## Finding the share of Ge replaced by Si that gives NbCoGe (half-Heusler) a chosen Debye temperature

The question is which share of Ge replaced by Si gives NbCoGe (half-Heusler) a Debye temperature of 554.94 K, with a tolerance of 4.00 K. Runs with PBEsol in GPAW settle it. The calculations cover only the settings 0, 25, 50, 75 and 100 %.

The first run, at 25 %, gives 498.43 K. This value is too low, and one run does not tell us which way to go, so we add a second run at 75 %. It gives 535.91 K. We continue in the same direction, since the last step does not go far enough, and run at 100 %. This gives 556.37 K. This lies within the tolerance, and the search ends after three runs.